**Finding the biaxial strain in the (0001) plane at which ScAu2BiO4 (P-3m1) reached a chosen volume per atom**

For ScAu2BiO4 (P-3m1), we looked for the biaxial strain in the (0001) plane at which the volume per atom was 16.094 Å³, give or take 0.030 Å³. We ran r2SCAN in GPAW at one setting after another. We could only run calculations at -1.5, -0.75, 0, +0.75 and +1.5 %, so we limited the search to these settings.

The first run, at -0.75 %, gave 15.808 Å³. We were too low at this stage. Since stretching a crystal usually gives it more volume, we moved to 0 %, on the side that should correct this. That run gave 15.959 Å³. We drew a straight line through the last two results. It crossed the target at about +0.67 %, so we ran the nearest available setting, +0.75 %, and got 16.109 Å³. The value lay within the tolerance, and the search was complete after three runs.